The question is which of 8 crystals of two elements has a volume per atom of 16.221 Å³. A tolerance of 0.600 Å³ is allowed. Each candidate is calculated one at a time with r2SCAN+rVV10 in VASP.

The table below lists the known mean atomic mass of each candidate.

| candidate | structure | mean atomic mass (u) |
|---|---|---|
| LiAg | P4/mmm | 57.41 |
| HfS2 | P6_3mc | 80.87 |
| NiO2 | CdI2 type | 30.23 |
| K2Te | antifluorite | 68.60 |
| FeNi | CsCl type | 57.27 |
| YIn | CsCl type | 101.86 |
| Te2C | CdI2 type | 89.07 |
| HfO2 | rutile | 70.16 |

We limit the rule to crystals of two elements. For these, earlier results show that a higher mean atomic mass mostly means a larger volume per atom. The next candidate is chosen accordingly. The first candidate is NiO2. Its volume per atom comes out as 9.574 Å³. The value falls short of the target. We pick a higher mean atomic mass. FeNi has 57.27 u and yields 11.334 Å³. The result lies below the target. So we move to a higher mean atomic mass. HfO2, with 70.16 u, gives 12.333 Å³. Too low. The next candidate needs a higher mean atomic mass. We take HfS2, at 80.87 u. The result is 22.516 Å³. The search ends without a match. The results so far and the search rule place the wanted crystal at a mean atomic mass between 70.16 u and 80.87 u. None of the untried candidates lies in that range. The closest result is that of HfO2, at 12.333 Å³.